The in-plane stress of TiTa2Nb3N6 (P3m1) should come to -5.79 GPa, within 1.00 GPa. I search over the biaxial strain in the (0001) plane, with PET-MAD-S 1.6 in UPET. Runs are possible at -1.6, -0.8, +0.8 and +1.6 % only.

Starting point +0.8 %. Result: 4.78 GPa. The value so far is too high. Since more stretching needs more tensile stress, I moved to -1.6 %, which gave -11.03 GPa. The last two points, joined by a straight line, put the target near -0.80 %. Closest available: -0.8 %. It gives -5.29 GPa. Done. -0.8 % gives -5.29 GPa, close enough to -5.79 GPa.